Finding a crystal of the required maximum zone-centre phonon frequency without LO shift among crystals of four elements

Which of these 15 crystals of four elements comes to a maximum zone-centre phonon frequency without LO shift of 1092.8 cm⁻¹ within 40.0 cm⁻¹? Candidates are taken one at a time, with PET-MAD-S 1.6 calculations in UPET 0.3.1.

From earlier work, the volume per atom of each candidate is as follows.

```
candidate           volume per atom (Å³)
Ga4BSb3As2 (R3m)                   24.19
AlGa3Sb2N2 (Cmm2)                  18.42
Be3Hg2SeS4 (R3m)                   19.00
KSn2AsBr2 (P-6m2)                  31.01
Ga3Sb3As2N4 (P3m1)                 19.36
In6SbAs3N2 (P3m1)                  24.61
Ti6Nb2Si7Ge (Pmmm)                 14.97
Ga2InB3N6 (P3m1)                    9.22
Ga5BAs2N4 (P3m1)                   13.36
YGa2BN4 (P3m1)                     11.69
Al3Ga2As4P (I-4m2)                 22.40
Al6SbAs3P2 (P3m1)                  23.13
MgAl2AgAu2 (P-3m1)                 16.87
Mg3Be2Se4S (I-4m2)                 21.66
SrBPF10 (P-62m)                    13.14
```

Among crystals of four elements, a larger volume per atom has mostly gone with a lower maximum zone-centre phonon frequency without LO shift in earlier results. The search uses this as a guide.

First up is Al3Ga2As4P, which gives 432.0 cm⁻¹. The value falls short, so we pick Ga2InB3N6, with a smaller volume per atom of 9.22 Å³. Result: 1240.7 cm⁻¹. On a straight line through the last two results, the target would lie at a volume per atom of roughly 11.63 Å³. Among the remaining candidates YGa2BN4 comes closest, with 11.69 Å³. It gives 1172.0 cm⁻¹. The last two results, joined by a straight line, point to a volume per atom of about 14.54 Å³. Running Ti6Nb2Si7Ge (14.97 Å³), the nearest remaining, gives 400.3 cm⁻¹. Linear estimate from the last two results: a volume per atom of about 12.03 Å³. The closest remaining candidate is SrBPF10, at 13.14 Å³, which gives 1111.0 cm⁻¹. This crystal is the one sought, and the search ends.